Among 13 films with (10-10) faces, we look for one whose surface energy comes to 1.472 J/m², allowing 0.100 J/m² either way. We calculate the surface energy with SevenNet-l3i5+D3(BJ) in SevenNet, one crystal at a time.

Here are the candidates together with their mean nearest-neighbour distances, taken from earlier calculations.

| candidate | crystal structure | film | mean nearest-neighbour distance (Å) |
|---|---|---|---|
| GaP(10-10) | wurtzite | 9.9 Å | 2.3241 |
| Na2MgPb(10-10) | P6_3/mmc | 13.4 Å | 3.0686 |
| InN(10-10) | wurtzite | 9.3 Å | 2.1128 |
| AlP(10-10) | wurtzite | 16.7 Å | 2.3386 |
| AlN(10-10) | wurtzite | 5.4 Å | 1.8035 |
| GaInS3(10-10) | R32 | 7.3 Å | 2.3599 |
| Si5PbC6(10-10) | P31m | 4.8 Å | 1.8347 |
| InSb(10-10) | wurtzite | 15.7 Å | 2.8271 |
| Al5GaN6(10-10) | P31m | 4.7 Å | 1.8384 |
| ZnO(10-10) | wurtzite | 5.7 Å | 1.8996 |
| CdS(10-10) | wurtzite | 3.6 Å | 2.4632 |
| ZnTe(10-10) | P6_3mc | 5.0 Å | 2.5564 |
| CsCdBr3(10-10) | P6_3/mmc | 6.6 Å | 2.9678 |

When we choose among the candidates, a pattern from earlier results helps. In films with (10-10) faces, those with a larger mean nearest-neighbour distance mostly have a lower surface energy. First we take Al5GaN6(10-10), for which the surface energy is 2.739 J/m². To bring the value down, a crystal with a larger mean nearest-neighbour distance is needed. GaInS3(10-10), with a mean nearest-neighbour distance of 2.3599 Å, gives 0.174 J/m². A linear estimate from the last two results suggests a mean nearest-neighbour distance of about 2.0960 Å. Among the crystals still left, InN(10-10) is nearest, at 2.1128 Å. Its result is 1.451 J/m². That is within the tolerance, which means we have found the crystal we wanted.